### Finding the strain along [0001] under uniaxial stress at which CdSnPb2Se4 (R3m) reaches a target volume per atom

At which strain along [0001] under uniaxial stress does the volume per atom of CdSnPb2Se4 (R3m) reach 27.746 Å³, within 0.010 Å³? Calculations with MACE-MPA-0 in MACE 0.3.16 answer this. Calculations can be done at -1.6, -0.8, 0, +0.8 and +1.6 % and at no other setting.

The first value, obtained at 0 %, is 27.813 Å³.

It is known that stretching a crystal usually gives it more volume. With the current value too high, the search continues at -0.8 %, which yields 27.752 Å³. With this value the target of 27.746 Å³ is met, and no further run is needed.